The mean nearest-neighbour distance of ScAl2InN4 (P3m1) is to be brought to 1.9533 Å, within 0.0020 Å. The required pressure is found by runs with PBE, done in the unnamed plane-wave code. Available settings: 0, 3, 6 and 9 GPa. No other settings can be run.

The first run is made at 0 GPa. It gives 1.9733 Å. The present value is too high. The side to search is set by a known relation: pressure usually brings the atoms closer together. Accordingly 3 GPa is used. It yields 1.9622 Å. A straight line through the last two results points to about 5.4 GPa. The closest available setting, 6 GPa, gives 1.9520 Å. The result is close enough to 1.9533 Å, and the search is complete.